I searched for the pressure at which the calculated maximum zone-centre phonon frequency without LO shift of GaBSbP (P3m1) equals 669.17 cm⁻¹ within 2.00 cm⁻¹. All runs used PBEsol in VASP. Only a fixed set of settings could be run, namely 0, 1.5, 3 and 6 GPa.

The first run, at 1.5 GPa, gave 679.93 cm⁻¹.

Too high a value and no indication of direction led to a second run, at 3 GPa, which yielded 690.81 cm⁻¹.

According to a linear estimate, the target lies at about 0.0 GPa. The run at 0 GPa, as close to this as the settings allow, gave 668.54 cm⁻¹.

With this value inside the tolerance, I ended the search, having made three runs.

The table below collects each of these runs in chronological order.

| pressure (GPa) | max. phonon at Γ, no LO shift (cm⁻¹) |
|---|---|
| 1.5 | 679.93 |
| 3 | 690.81 |
| 0 | 668.54 |